This section looks for a band gap of 1.87 eV, within 0.07 eV, among 8 crystals of space group C2/m. We compute the band gap of each candidate separately, with rev-vdW-DF2 in Quantum ESPRESSO 7.5. Before these calculations, the structures were relaxed with a different method, PBE.

For all candidates, the mean atomic mass is known in advance. It is given below.

| candidate | mean atomic mass (u) |
|---|---|
| KPS3 | 33 |
| NaPS3 | 30 |
| TiO | 32 |
| InAg | 111 |
| ZrTa2Nb3N6 | 68 |
| LiPS3 | 27 |
| AgPS3 | 47 |
| SnO | 67 |

Among crystals of space group C2/m, earlier results link a higher mean atomic mass to a smaller band gap in most cases. This guides the search.

1. The search begins with InAg, which gives a band gap of 0.00 eV.
2. Too low. The next candidate should have a lower mean atomic mass. AgPS3, at 47 u, gives 1.23 eV.
3. This is too low. So a crystal with a lower mean atomic mass is next: NaPS3, with a mean atomic mass of 30 u. It gives 1.86 eV.

This crystal meets the target of 1.87 eV. No more candidates need testing.